Target: a band gap of 1.550 eV for Hf3TiS8 (single layer), within 0.020 eV. Setting varied: biaxial strain in its plane. Method: HSE06+D3(BJ) in the unnamed plane-wave code. The crystal structures were relaxed with PBEsol before these calculations. Values are available at -2, -1, 0, +1 and +2 %. Other settings have no entries.

Run 1 is at 0 %. The result is 1.447 eV. The result is below the target. A second run at −2 % shows the direction. It gives 1.190 eV.

A straight line through the last two runs reaches the target at about +0.8 %. The nearest available setting is +1 %. It gives 1.549 eV. The result is within the tolerance, so no further run is needed.